The pressure at which the minimum direct gap of TaNbO5 (Cmcm) reaches 4.48 eV, within 0.06 eV, is determined from calculations with HSE06@PBE in GPAW 26.7.0. Structural relaxation was carried out with PBE before the calculations reported here. The settings accessible to the calculations are restricted to 0, 2, 4 and 8 GPa.

A first run at 0 GPa gives 3.15 eV. With the first run placed at the extreme setting and its value too low, all remaining candidates lay on one side. Of these, 4 GPa was calculated next and yielded 3.45 eV. The previous step went in the right direction but not far enough. The next calculation is therefore performed further on, at 8 GPa, and gives 4.44 eV. The result therefore agrees with the target of 4.48 eV within the tolerance, so no further runs were made. In total, three runs were required.

All runs described above are listed in the following table in the order in which they were performed.

```
pressure (GPa)  minimum direct gap (eV)
0                                  3.15
4                                  3.45
8                                  4.44
```